The question addressed here is at which share of Sn replaced by Ge the lattice parameter a of SnO2 (rutile) reaches 4.5252 Å, within 0.0200 Å. It is answered by PBEsol+D3(BJ) calculations in SIESTA. The available runs are restricted to 0, 25, 50, 75 and 100 %, and no intermediate settings can be computed.

A first calculation at 50 % gives 4.6259 Å. This exceeds the target. To establish which way the value changes, a second run is made at 75 %, with the result 4.5302 Å. The result is within the tolerance, so the search is complete after two runs.